Using rev-vdW-DF2 as run in VASP 6.6.1, calculations are performed for W2Mo2TeSe7 (Pm) at several values of the biaxial strain in the (100) plane until its density lies within 0.020 g/cm³ of 8.150 g/cm³. It should be kept in mind that the runs are restricted to the settings -1.5, -0.75, 0, +0.75 and +1.5 %.

At 0 %, the first run gives a value of 8.077 g/cm³. So far the value is too low. Since stretching a crystal usually lowers its density, the next setting should lie on the side that corrects this, and −1.5 % was chosen. It gave 8.237 g/cm³. The last two runs define a straight line that crosses the target at about −0.68 %. Of the available settings, −0.75 % is closest, and it yields 8.156 g/cm³. The value now agrees with the target of 8.150 g/cm³ within the tolerance, and the search is complete after three runs.